Adjusting the biaxial strain in the (110) plane to reach a target minimum direct gap in LiCl (rock salt)

In this example, the biaxial strain in the (110) plane is sought at which the minimum direct gap of LiCl (rock salt) reaches 8.775 eV, within 0.020 eV. The question is answered by calculations with G0W0@PBE in VASP. For the relaxation of the crystal structures, which was done before these calculations, r2SCAN had been used. The choice of settings is limited, since a run can be set up only at -3, -1.5, 0, +1.5 and +3 %.

At -3 %, the first run gives 9.014 eV.

The first run was made at an end of the range, and the value obtained was too high. Only the settings on one side therefore remain, so 0 % is tried next. It gives 8.973 eV.

The direction of the last step was correct, but a larger change is needed. The calculation is therefore repeated at +1.5 %, and 8.777 eV is found.

The target is therefore met within the tolerance, and the search ends here after three runs.